### On finding a specified work function among films that contain selenium

One of 10 films that contain selenium is to be identified whose work function comes to 4.642 eV, within 0.040 eV. The candidates are calculated in turn with PBEsol in GPAW.

Earlier calculations provide the mean nearest-neighbour distance for all candidates. These values are collected below.

| candidate | crystal structure | film | mean nearest-neighbour distance (Å) |
|---|---|---|---|
| TiSe(001) | Pnma | 12.3 Å | 2.50 |
| Al2GaInTe3Se(010) | Immm | 8.8 Å | 2.82 |
| PdSeS(010) | P2_1/c | 8.6 Å | 2.26 |
| SnPb2Se3(11-20) | P-3m1 | 6.4 Å | 2.88 |
| Sn2TeSe(100) | C2/m | 7.1 Å | 2.86 |
| ZrHfSe4(11-20) | R-3m | 9.9 Å | 2.62 |
| KLiNb2Se4(11-20) | P-3m1 | 5.3 Å | 2.60 |
| CuSe2(100) | Pnnm | 12.4 Å | 2.39 |
| VSe(11-20) | NiAs type | 5.5 Å | 2.37 |
| Cu2GeSe4(101) | I-42m | 14.3 Å | 2.33 |

Among films that contain selenium, a larger mean nearest-neighbour distance has mostly gone with a smaller work function in earlier results, and the choice is made accordingly.

The first candidate is SnPb2Se3(11-20), whose work function comes out as 4.120 eV.

Being below the target, the result points to a crystal with a smaller mean nearest-neighbour distance. For ZrHfSe4(11-20), with 2.62 Å, the calculation gives 4.946 eV.

The result exceeds the target. The next candidate is therefore Al2GaInTe3Se(010), whose mean nearest-neighbour distance is larger at 2.82 Å. Its result is 4.343 eV.

No match was found. The mean nearest-neighbour distance of the wanted crystal should fall between 2.62 Å and 2.82 Å, judging by the results so far and the guiding rule, and no candidate left untried lies in that interval. Among the crystals computed in three runs, Al2GaInTe3Se(010) came closest, with 4.343 eV.